Crystals of space group R-3: picking a crystal with the desired band gap

The target is a band gap of 0.8 eV, with a tolerance of 0.2 eV, among 12 crystals of space group R-3. Each candidate is calculated separately with PBE in FLEUR.

The table below gives the known mean atomic mass of each candidate.

| candidate | mean atomic mass (u) |
|---|---|
| LiAsO3 | 26 |
| Li2TaSbO6 | 41 |
| Ir3RuO8 | 67 |
| MnCoO3 | 32 |
| KAsF6 | 29 |
| Ni6Pd | 66 |
| Li2TaNbO6 | 38 |
| La3LuO6 | 69 |
| Sc3GaO6 | 30 |
| Cu5AgSn6 | 95 |
| LiBiO3 | 53 |
| HfTeH2O6 | 40 |

The choice follows a trend seen in earlier results for crystals of space group R-3: those with a higher mean atomic mass mostly have a smaller band gap.

The search begins with Li2TaNbO6, which gives 2.8 eV.

The result is above the target, so I moved to a crystal with a higher mean atomic mass, namely Ni6Pd at 66 u. It gives 0.0 eV.

Linearly, the last two results point to a mean atomic mass near 58 u. The next candidate is LiBiO3, whose mean atomic mass of 53 u is nearest, and it gives 1.2 eV.

The closest we got was 1.2 eV for LiBiO3. Based on the computed values and the rule the search followed, the mean atomic mass we are looking for should lie between 53 u and 66 u. There is no untried candidate in that range, so the search stops here.